Matching a target formation energy within crystals that contain selenium

The task is to find, among 8 crystals that contain selenium, one with a formation energy of −0.29 eV/atom ± 0.01 eV/atom. The candidates are calculated one after another with PBE+D3(BJ) in Quantum ESPRESSO.

Earlier calculations give the following values of mean nearest-neighbour distance for the candidates.

```
candidate,mean nearest-neighbour distance (Å)
GaSe (R3m),2.46
In4Se3S (C2/m),2.61
Al2TeSe (R3m),2.55
Sb2Se3 (R-3m),2.84
Al4TeSe2S (R3m),2.47
GaAgTeSe (R3m),2.57
Sn2Pb2Se3S3 (C2/m),2.70
Ga2SeS (P-6m2),2.41
```

The choice is guided by a trend seen in earlier results for crystals that contain selenium: where the mean nearest-neighbour distance is larger, the formation energy is mostly higher.

1. For GaSe, chosen first, the result is −0.56 eV/atom.
2. The value is too low. Moving to a larger mean nearest-neighbour distance, we calculate In4Se3S, whose mean nearest-neighbour distance is 2.61 Å, and obtain −0.50 eV/atom.
3. A candidate with a larger mean nearest-neighbour distance should bring the value up. The next one is Sn2Pb2Se3S3, whose mean nearest-neighbour distance is 2.70 Å, and it gives −0.39 eV/atom.
4. This is too low, so a crystal with a larger mean nearest-neighbour distance is taken next: Sb2Se3, with 2.84 Å. It gives −0.27 eV/atom.

After four runs, the search stops. The guiding rule, applied to the results so far, calls for a mean nearest-neighbour distance between 2.70 Å and 2.84 Å, and no candidate that remains untried has a mean nearest-neighbour distance in that interval. The nearest value was found for Sb2Se3: −0.27 eV/atom.